At what biaxial strain in the (0001) plane does the birefringence of BaTiO3 (R3m) reach -0.17, within 0.01? Calculations with PBEsol in VASP are used to answer this. The available runs are limited to the settings -3, -1.5, 0, +1.5 and +3 %.

The search begins at 0 %, which gives -0.10.

With the value too high and only one run available, the direction is unknown, and a second run at -3 % returns -0.03.

Drawing a straight line through the two latest results gives roughly +3.0 %. The run is made at +3 %, the nearest available, and returns -0.17.

The result meets the target within the tolerance, and the search stops here, after three runs.